Which of 11 crystals that contain lanthanum has a maximum instantaneous d-shell moment of 1.9 μB, within 0.1 μB? We calculate the maximum instantaneous d-shell moment for one candidate at a time. Each run uses PBEsol+DMFT in w2dynamics. Structure relaxation was done separately, with HSE06. DMFT describes the paramagnet at 600 K. The table below lists the maximum lasting d-shell moment of each candidate from earlier calculations.

```
candidate  structure  max. lasting moment of a d shell (μB)
Ba2LaRuO6        P-1                                   2.38
La2NiSe4      I4/mmm                                   0.55
La2InFeO6        R-3                                   4.69
La2TiInO6        R-3                                   0.92
LaNbS4          C2/c                                   0.00
La2MnCdO6         R3                                   2.97
La2MnCdO6        R-3                                   2.97
Ba2LaRuO6        R-3                                   2.39
La2TaNbS8         C2                                   0.07
La2MgMnO6        R-3                                   2.92
La2NiS4       I4/mmm                                   0.54
```

We know something about crystals that contain lanthanum from earlier results. Their maximum lasting d-shell moment and maximum instantaneous d-shell moment mostly rise together. So a candidate with a larger maximum lasting d-shell moment likely has a larger maximum instantaneous d-shell moment.

The first candidate is La2MnCdO6 (R3). Its maximum instantaneous d-shell moment comes out as 3.2 μB.

We are above the target. Next is La2TiInO6, with a smaller maximum lasting d-shell moment of 0.92 μB. Its result is 1.3 μB.

The last result is too low. We therefore try Ba2LaRuO6 (R-3), whose maximum lasting d-shell moment of 2.39 μB is larger. This gives 2.7 μB.

This is too high. So we pick a crystal with a smaller maximum lasting d-shell moment: Ba2LaRuO6 (P-1), with 2.38 μB. It gives 2.7 μB.

The search ends here without a match. Based on the results so far and the rule that guided the search, the wanted crystal should have a maximum lasting d-shell moment between 0.92 μB and 2.38 μB. None of the untried candidates has a maximum lasting d-shell moment in that range. The closest result was that of La2TiInO6, with 1.3 μB. The search took four runs in total.